A shear modulus of 38.41 GPa, with a tolerance of 7.00 GPa, is to be found among 13 crystals that contain tantalum. Each candidate is calculated separately with PBEsol in the unnamed code.

Values of formation energy known from earlier calculations are listed below for each candidate:

| candidate | formation energy (eV/atom) |
|---|---|
| Ta2NbN3 (Amm2) | −1.33 |
| TaW2Mo (Heusler) | −0.08 |
| Ta8W (I4/mmm) | −0.02 |
| LaTaO4 (Cmc2_1) | −3.29 |
| HfTaWC3 (Imm2) | −0.54 |
| TaNb2N3 (R32) | −1.33 |
| Ta2VN3 (P-6) | −1.24 |
| LiTa2Mo (Heusler) | 0.23 |
| Ta2IrW (Heusler) | −0.30 |
| Ti2Ta2VC5 (R-3m) | −0.76 |
| TaMoN2 (Pmm2) | −0.92 |
| Ta8BC3 (P422) | −0.29 |
| ZrTaSi (Ima2) | −0.70 |

For crystals that contain tantalum, earlier results show that a higher formation energy mostly goes with a lower shear modulus. This was used to guide the choice. A first calculation for Ta2NbN3 yields 247.90 GPa. To bring the result down, LiTa2Mo was tried, having a higher formation energy of 0.23 eV/atom. It gives 41.27 GPa. The search therefore stops here, since this is the crystal that was sought.